## Searching among crystals of space group Ama2 that contain selenium for a given Young's modulus

We have 9 crystals of space group Ama2 that contain selenium and want one with a Young's modulus of 51.3 GPa, allowing 1.0 GPa. Calculations with PET-OMat-S in UPET are made for one candidate at a time. For each candidate, the table lists the formation energy from earlier calculations.

```
candidate,formation energy (eV/atom)
Zn4TeSe2S,-0.651
GaCuSiSe4,-0.405
BeCu2SnSe4,-0.344
CdAg2SnTe2Se2,-0.229
CdAg2SnSe4,-0.283
TiZnCu2Se2S2,-0.608
In2CuAgSe4,-0.393
CuAgHgGeSe4,-0.164
Ag2HgGeTe3Se,-0.132
```

For crystals of space group Ama2 that contain selenium, earlier results suggest that formation energy and Young's modulus mostly move in opposite directions. A candidate with a higher formation energy is therefore likely to have a lower Young's modulus, and we choose accordingly. The first candidate is In2CuAgSe4, and its Young's modulus comes out as 41.6 GPa. The value lies below the target. Moving to a lower formation energy, we calculate GaCuSiSe4, whose formation energy is -0.405 eV/atom, and get 51.5 GPa. This is the crystal we were looking for, and the search ends here after two runs.